# Tuning the band gap of MgGa2GeN4 (I-4) by biaxial strain in the (001) plane

The question is at which biaxial strain in the (001) plane the band gap of MgGa2GeN4 (I-4) reaches 1.70 eV, within 0.01 eV. I answer it with PBE calculations in SIESTA 5.4.2. I can run the calculation at -0.75, 0, +0.75 and +1.5 % and at no other setting.

My first setting was 0 %, which gives 1.74 eV.

The result lies above the target. To see which way the value moves, I made a second run at +1.5 %. It comes out at 1.66 eV.

A straight line through the last two runs reaches the target at about +0.75 %. The nearest available setting is +0.75 %, which gives 1.70 eV.

This value is acceptable, and I stopped the search.